Target: an electronic permittivity of 5.88 for NaInS2 (R-3m), within 0.03. Variable: share of In replaced by Y. Method: PBEsol in VASP 6.6.1. The set of possible settings is fixed. It consists of 0, 33.3, 66.7 and 100 %.

At 66.7 %, the first run gives 5.74.

This is too low. One run does not show the direction. A second run at 0 % gives 6.01.

By a linear estimate the target lies near 32 %. The nearest setting available is 33.3 %. Result: 5.89.

The result is close enough to the target 5.88. No further run is needed.